The target is an ionisation energy of 3.81 eV, within 0.20 eV, among 13 films with (001) faces. Calculations with HSE06 in Quantum ESPRESSO 7.5 were done for one candidate at a time. The geometries come from an earlier relaxation with PBEsol. The following table shows the band gap of each candidate, which was obtained in earlier calculations.

| candidate | crystal structure | film | band gap (eV) |
|---|---|---|---|
| BaCl2(001) | – | 9 Å, Cl at the surface | 6.46 |
| LuN(001) | rock salt | 14.1 Å | 1.08 |
| TiO2(001) | – | 7 Å, Ti at the surface | 3.09 |
| RbBr(001) | rock salt | 10.2 Å | 5.33 |
| RbKH2(001) | – | 11 Å, Rb at the surface | 3.20 |
| KH(001) | – | 11 Å, K at the surface | 3.85 |
| Ba2ICl3(001) | – | 9 Å, I at the surface | 5.46 |
| SrH2(001) | – | 14 Å, H at the surface | 3.84 |
| Si(001) | diamond | 5.4 Å, H-capped | 2.76 |
| Ba2BrCl3(001) | – | 9 Å, Br at the surface | 6.20 |
| RbCl(001) | rock salt | 16.4 Å | 6.01 |
| CsBr(001) | rock salt | 10.8 Å | 5.31 |
| CsKH2(001) | – | 11 Å, Cs at the surface | 1.96 |

For films with (001) faces, earlier results suggest that a larger band gap usually goes with a higher ionisation energy. This trend helped to decide which candidate to try next. First, CsBr(001) was calculated, and the result is 6.41 eV. As this is too high, a crystal with a smaller band gap was needed, and Si(001), at 2.76 eV, gives 5.87 eV. Since the result is too high, I moved to LuN(001), whose band gap is smaller at 1.08 eV, and this gives 3.81 eV. As this falls within the tolerance, this crystal is the one sought, and no further crystals were examined.